Our goal is to find, among 14 crystals that contain lead, a crystal with a mean nearest-neighbour distance of 2.2353 Å, to within 0.0400 Å. The mean nearest-neighbour distance is calculated with PET-OMAD-S in UPET, one candidate at a time.

We don't have to calculate the mean atomic mass. It is already known for all candidates:

```
candidate   structure  mean atomic mass (u)
Tl2PbSe3         C2/m                 142.1
ZnPb4            Ccce                 178.8
SrPbCl4          R-3m                  72.8
HfPbH6           C2/m                  49.0
Pb2TeS         P4/mmm                 143.5
Ba2ZrPbO6        I4/m                  66.9
CdSnPbTe3        I4mm                 136.9
SnPbSeS         I-4m2                 109.2
Y5Pb3        P6_3/mcm                 133.3
CsRbPb2Br6     P4/mmm                 111.2
SnPbF4         C222_1                  67.0
CsNaPb2I6      P4/mmm                 133.2
Ge2SnPb3C2       P3m1                 113.7
SiGe2Pb          Ima2                  95.1
```

For crystals that contain lead, earlier results suggest that a higher mean atomic mass mostly goes with a larger mean nearest-neighbour distance. That tells us which candidate to try. We start with CdSnPbTe3, and its mean nearest-neighbour distance comes out as 3.0246 Å. The result exceeds the target. The next choice, Ba2ZrPbO6, has a lower mean atomic mass of 66.9 u and gives 2.2297 Å. This is the one, so we stop the search here.